### Finding the pressure that gives TiNbGe4 (F222) the wanted density

The target is a density of 7.851 g/cm³ for TiNbGe4 (F222), within 0.050 g/cm³. I varied the pressure and calculated each setting with PET-OMAD-S in UPET. I can only run it at 0, 5, 10 and 20 GPa.

The first run, at 20 GPa, gives 8.559 g/cm³.

The current value is too high. The relevant fact here is that pressure raises the density. Following it, the next setting is 5 GPa. That run gives 7.886 g/cm³.

This is close enough to 7.851 g/cm³. The search ends after two runs.